On the biaxial strain in the (001) plane at which CdF2 (fluorite) attains a set density

For CdF2 (fluorite), the biaxial strain in the (001) plane is varied until the density equals 6.09 g/cm³ within 0.01 g/cm³. All runs use PET-OMat-S in UPET 0.3.1. Only the settings -1.6, -0.8, 0, +0.8 and +1.6 % can be used for runs.

At -1.6 %, the first result is 6.15 g/cm³. The value so far is too high. Since stretching a crystal usually lowers its density, 0 % was run next. It gave 6.03 g/cm³. A linear estimate from the last two runs puts the target near -0.80 %. The closest setting available is -0.8 %, which gives 6.09 g/cm³. The target is reached within the tolerance, and the search is stopped.